**H2C5S2N2 (P2_1/c): minimum direct gap against pressure**

Search for the pressure that brings the minimum direct gap of H2C5S2N2 (P2_1/c) to 1.500 eV, within 0.020 eV, using PBEsol+D3(BJ) calculations in VASP. Structures were relaxed beforehand with HSE06+D3. Possible settings for the runs: 0, 2, 4 and 6 GPa only.

Starting at 0 GPa gives 1.797 eV. An end setting was used first and its value is too high. Only one side is left to search, and 2 GPa comes next, with 1.632 eV. Drawing a straight line through the last two points puts the target near 3.6 GPa. The closest setting on offer is 4 GPa. Result: 1.505 eV. Inside the tolerance, so search finished. Total: three runs.